**Setting the maximum zone-centre phonon frequency without LO shift of AlN (wurtzite) by biaxial strain in the (11-20) plane**

The target is a maximum zone-centre phonon frequency without LO shift of 689.67 cm⁻¹ for AlN (wurtzite), within 1.00 cm⁻¹. To find the biaxial strain in the (11-20) plane that gives it, runs with PET-OMat-S in UPET were made. For this search, the permitted settings are 0, +0.8, +1.6 and +2.4 % and no others.

A first run at +2.4 % results in 678.50 cm⁻¹. A value that is too low, from a first run at an extreme setting, leaves settings on one side only. Next in line was +1.6 %, which gave 689.40 cm⁻¹. With this, the search is complete after two runs.